Finding the biaxial strain in the (001) plane that gives Ga2O3 (C2/m) a target minimum direct gap

I wanted to find the biaxial strain in the (001) plane at which Ga2O3 (C2/m) has a minimum direct gap of 1.95 eV, give or take 0.03 eV, and used PBE in SIESTA to get there. I can only run the calculations at -2.4, -1.2, 0, +1.2 and +2.4 %, so the answer has to come from one of those settings.

I started at -2.4 % and got 2.05 eV. With the first run placed at one end of the range of settings and its result too high, all remaining candidates lie on a single side. Among them, -1.2 % comes next, and it gives 1.94 eV. This is close enough to 1.95 eV, so no further runs were needed. For exactly 1.95 eV, interpolation between the runs gives about -1.31 %.